We want to find the biaxial strain in the (001) plane at which WMo3Si8 (C2/m) attains a mean nearest-neighbour distance of 2.579 Å, to within 0.002 Å. This is done with a series of calculations using SevenNet-l3i5 in SevenNet 0.13.0. A run is possible at each of -1.6, -0.8, 0, +0.8 and +1.6 %, and these are the only settings we can use.

We begin at -0.8 %, where the calculation yields 2.593 Å.

The result up to this point is too high. It is known that stretching a crystal usually moves its atoms apart, so the setting has to be shifted accordingly, and with -1.6 % the calculation gives 2.579 Å. With this result inside the tolerance, the search stops, having taken two runs in total.